## Selecting from crystals of space group I-42d by volume per atom

This entry records a search among 9 crystals of space group I-42d for one with a volume per atom of 20.4 Å³, within 0.4 Å³. Candidates are calculated one after another with PW91, using VASP 6.6.1.

The mean atomic mass of each candidate is already known and is listed below.

```
candidate  mean atomic mass (u)
GaAgTe2                  108.20
InAgSe2                   95.16
SiS2                      30.74
NaGaS2                    39.21
GaAgSe2                   83.88
SiTe2                     94.43
LiBO2                     12.44
LiGaS2                    35.20
AgGaS2                    60.43
```

Candidates are picked using a trend seen in earlier results for crystals of space group I-42d, where a higher mean atomic mass mostly goes with a larger volume per atom.

Starting with LiBO2, the result is 7.3 Å³.

Since this lies below the target, the next candidate is AgGaS2, with a higher mean atomic mass of 60.43 u. It gives 22.1 Å³.

Since this lies above the target, the next candidate is LiGaS2, with a lower mean atomic mass of 35.20 u. It gives 20.5 Å³.

This crystal is therefore the one that was looked for, and no further candidates need checking.